Search over biaxial strain in the (001) plane for a target volume per atom in FeF3 (ReO3 type)

Calculations with PET-OMat-S in UPET determine at which biaxial strain in the (001) plane the volume per atom of FeF3 (ReO3 type) comes to 14.79 Å³ within 0.04 Å³. The available settings are limited to -0.8, 0, +0.8 and +1.6 %.

The search begins at -0.8 %, which gives 14.67 Å³. So far the result is too low. From physics, stretching a crystal usually gives it more volume. This points to 0 %, and the run gives 14.88 Å³. Between -0.8 % and 0 %, two adjacent settings, the result passes the target of 14.79 Å³, but neither run lands within the tolerance. We report 0 % as the closest, with 14.88 Å³. Linear interpolation places the target at about -0.34 %.